The task is to identify which of 14 crystals that contain nitrogen has a density of 6.47 g/cm³, within 0.50 g/cm³. The density is calculated for one candidate at a time with PBEsol in the unnamed code.

Each candidate is listed below together with its known mean atomic mass.

```
candidate,structure,mean atomic mass (u)
BH8C2N,P-1,5
TaN,wurtzite,97
AlGa7N8,P3m1,39
LaReN3,cubic perovskite,73
Hf3N2,R-3m,113
C3N4,P-43m,13
Si3N4,P6_3/m,20
BN,wurtzite,12
ZrN,zinc blende,53
Ta2N,P1,125
V2N3,P-3m1,29
PdCu3N,Pm-3m,62
ZnSnN2,Pna2_1,53
BN,P4/mmm,12
```

Previous results for crystals that contain nitrogen suggest that a higher mean atomic mass is mostly accompanied by a higher density. The next candidate is chosen on this basis.

The first candidate is TaN, whose density comes out as 12.67 g/cm³.

Since the result exceeds the target, the next candidate should have a lower mean atomic mass. This is AlGa7N8 (39 u), which gives 5.78 g/cm³.

With the result too low, a candidate with a higher mean atomic mass is selected, namely ZnSnN2 at 53 u. It yields 6.58 g/cm³.

This is the crystal in question, and no further candidates are examined.